Question: at which pressure does the volume per atom of Sr2TiSnO6 (P4/mmm) reach 12.446 Å³, within 0.030 Å³? We answer it with calculations using PET-OMAD-S in UPET 0.3.1. The available settings are 0, 2, 4 and 8 GPa. There are no runs at any other setting.

The first run is at 4 GPa and gives 12.304 Å³.

Current value: too low. The physics says that pressure lowers the volume per atom, so the next setting is 2 GPa, and it yields 12.442 Å³. Inside the tolerance. The search finishes after two runs.